A target density in crystals of space group Pm that contain nitrogen

Here's the question. We have 10 crystals of space group Pm that contain nitrogen. Which one has a density of 6.67 g/cm³, within 0.10 g/cm³? We calculate the density with PET-MAD-S 1.6 in UPET, one candidate at a time.

The table lists the mean atomic mass for each candidate. We have those numbers already.

| candidate | mean atomic mass (u) |
|---|---|
| Ta2NbCN2 | 82.47 |
| Al3InAsPN2 | 41.21 |
| Y2GaBN4 | 39.30 |
| GaIn3AsN3 | 66.39 |
| YScAl4N6 | 27.15 |
| Si2SnN4 | 32.99 |
| ZnAl2SnN4 | 36.76 |
| Hf3Si2GeN8 | 55.45 |
| Si2GeN4 | 26.40 |
| Si2PbN4 | 45.63 |

Here is a useful trend. Among crystals of space group Pm that contain nitrogen, when the mean atomic mass is higher, the density is mostly higher too. Earlier results show this. We follow it.

First candidate: ZnAl2SnN4. Result: 5.13 g/cm³. That's below the target. We go for a higher mean atomic mass: Si2PbN4, with 45.63 u. Result: 6.14 g/cm³. From the last two points, a straight line gives a mean atomic mass of roughly 50.28 u. Hf3Si2GeN8 is closest among the rest, at 55.45 u. We get 6.70 g/cm³. So this is the crystal we were looking for.